This section determines the biaxial strain in the (0001) plane required for HfW3C2 (P6_3/mmc) to reach an in-plane stress of 3.83 GPa within 0.80 GPa. All runs were performed in GPAW 26.7.0 at the WC level. The runs are restricted to the settings -2, -1, +1 and +2 %.

At -2 %, the first calculation yielded -9.39 GPa. As the result is too low and more stretching needs more tensile stress, the search was moved accordingly. With +1 %, 3.98 GPa was obtained. With this result inside the tolerance, the search was concluded after two runs.